**Finding the pressure that gives Ag2Au3Pt4Sn3 (P-3m1) a target density**

For Ag2Au3Pt4Sn3 (P-3m1), we search for the pressure that gives a density of 16.14 g/cm³ within 0.05 g/cm³, using PET-OMAD-S in UPET. For this question, the data set offers runs at 0, 3, 6 and 9 GPa and nowhere else.

We start at 0 GPa and obtain 15.50 g/cm³. So far the result is too low. Because pressure raises the density, the next run uses 6 GPa and obtains 16.13 g/cm³. The target, 16.14 g/cm³, is reached within the tolerance, and the search stops.